Biaxial strain in the (100) plane needed for a given volume per atom in LaBi3O8 (Cm)

This entry records a search for the biaxial strain in the (100) plane at which LaBi3O8 (Cm) attains a volume per atom of 16.1 Å³ to within 0.1 Å³, using MACE-MPA-0 in MACE 0.3.16. For this question the available runs cover 0, +1.5, +3 and +4.5 % only.

Starting at 0 %, the calculation gives 15.5 Å³.

Given that stretching a crystal usually gives it more volume, a result that is too low calls for a move toward +3 %. The run there gives 16.1 Å³.

This result lies within the tolerance, and the search ends.